Aim: find the share of Sn replaced by C at which Sn (diamond) has a lattice parameter a of 4.92 Å, within 0.20 Å. The runs use MACE-MPA-0 in MACE. Only 0, 12.5, 50, 87.5 and 100 % are on offer as run settings.

A first calculation at 0 % comes out at 6.59 Å. As the opening run used the end-most setting and the result was too high, the search can only go one way from here. 12.5 % gave 6.17 Å. Drawing a straight line through the last two points puts the target near 50 %. We run the nearest available setting, 50 %, and get 5.05 Å. Inside the tolerance, so no further runs are needed. Three runs in all.